## Choice of pressure for a target volume per atom in GeO2 (rutile)

The pressure at which the volume per atom of GeO2 (rutile) equals 9.26 Å³, to within 0.02 Å³, is found by calculations in LAMMPS with rigid-ion Morse. The set of settings for which results can be obtained is limited to 0, 4, 8 and 12 GPa.

At 0 GPa, the first run yields 9.40 Å³. With the value too high, the next setting is chosen on the side indicated by physics: pressure lowers the volume per atom. This gives 4 GPa, with the result 9.27 Å³. This meets the target 9.26 Å³ within the tolerance. The search ends, having taken two runs.